Among 12 crystals that contain phosphorus, we look for one with a volume per atom of 17.83 Å³, within 0.50 Å³. We calculate candidates one by one with AM05 in VASP 6.6.1. The table lists the mean atomic mass of each candidate, which we already know.

| candidate | mean atomic mass (u) |
|---|---|
| LiYCu2P2 (P-3m1) | 47 |
| In3Sb2P (Imm2) | 103 |
| Ga3CuP2Te2 (P-4m2) | 74 |
| Sr2NiCuP2 (P-6m2) | 60 |
| TaNb2WP4 (Amm2) | 84 |
| In5As2P3 (R3m) | 82 |
| CaPbP (P-6m2) | 93 |
| Ga3InSb2AsP (Cm) | 84 |
| Zn3P2 (Pn-3m) | 52 |
| Al4In4Sb3AsP4 (R3m) | 71 |
| BPO4 (I-4) | 18 |
| Al4SbP3 (P-43m) | 40 |

Earlier results for crystals that contain phosphorus show that those with a higher mean atomic mass mostly have a larger volume per atom. We use this to guide the choice.

We begin the search with Ga3InSb2AsP and obtain 26.32 Å³.

The value is too high. Next comes Zn3P2, whose mean atomic mass of 52 u is lower, and it gives 17.75 Å³.

So this is the crystal we want. The search takes two runs in total.